Using PET-OMAD-S in UPET 0.3.1, we search for the strain along [010] under uniaxial stress at which the mean nearest-neighbour distance of TaNbAsP (Cm) lies within 0.0004 Å of 2.5305 Å. We are restricted to the settings -1.5, -0.75, 0, +0.75 and +1.5 %, and no other runs can be performed.

A first calculation at 0 % yields 2.5331 Å. At this stage the value is too high. It is known that stretching a crystal usually moves its atoms apart, and so the setting -1.5 % should bring the value closer to the target. The run gives 2.5286 Å. The straight line through the two latest runs meets the target at about -0.87 %. Taking the nearest available setting, -0.75 %, we find 2.5308 Å. The result lies within the tolerance, and the search for 2.5305 Å is complete after three runs.